### Using the biaxial strain in the (0001) plane to reach a target volume per atom for AlGaInAs3 (P3m1)

Here we want to know what biaxial strain in the (0001) plane brings the volume per atom of AlGaInAs3 (P3m1) to 24.631 Å³, within a tolerance of 0.100 Å³. Each step is a calculation with PBE using VASP. Keep in mind that runs can only be done at the following settings: -4.5, -3, -1.5 and 0 %.

As a first run, we take 0 %. This gives 25.583 Å³.

So far the value is too high. Since stretching a crystal usually gives it more volume, the next setting should lie on the side this points to, so we try −1.5 %. It gives 24.988 Å³.

A straight line through the last two runs reaches the target at about −2.4 %. The nearest available setting is −3 %, which gives 24.405 Å³.

Here no available setting hits the target. Between −3 % and −1.5 %, two neighbours, the results fall on either side of 24.631 Å³, and both miss the tolerance. The nearest result comes from −3 %: 24.405 Å³. A straight-line estimate puts the target at about −2.4 %.